Pressure as a handle on the maximum atomic spin moment of FePtSb (P-62m)

In this exercise, the pressure is varied until the maximum atomic spin moment of FePtSb (P-62m) lies within 0.010 μB of 2.428 μB. The maximum atomic spin moment is calculated with PBE in VASP 6.6.1. The settings that can be run are 0, 2, 4 and 6 GPa, and nothing in between.

The search begins at 0 GPa, which gives 2.646 μB.
Since the starting setting was an extreme one and its result came out too high, the search can only move in one direction. Trying 2 GPa gives 2.592 μB.
The last step went the right way but not far enough, so the next run is at 4 GPa. It gives 2.521 μB.
The last two runs, joined by a straight line, point to about 6.6 GPa. At 6 GPa, the nearest setting available, the result is 2.431 μB.
Since this is within the tolerance, no further runs are needed. In total the search took four runs.